Tuning the mean nearest-neighbour distance of Ga4AsPN2 (P3m1) by strain along [0001] under uniaxial stress

The task in this entry is to find the strain along [0001] under uniaxial stress at which the mean nearest-neighbour distance of Ga4AsPN2 (P3m1) comes to 2.1316 Å, with a tolerance of 0.0010 Å. I use PBE in VASP. Calculations can be done at 0, +0.75, +1.5 and +2.25 % and at no other settings.

Beginning with +1.5 %, I get 2.1392 Å. The value so far is too high. Since stretching a crystal usually moves its atoms apart, I move to 0 %, which gives 2.1288 Å. A straight line through the last two runs reaches the target at about +0.40 %. The nearest setting available is +0.75 %, which gives 2.1340 Å. The target of 2.1316 Å lies between the results for 0 % and +0.75 %, which are neighbouring settings, but neither result is within the tolerance. The closest is +0.75 %, with 2.1340 Å. A straight line between the two results reaches the target at about +0.40 %.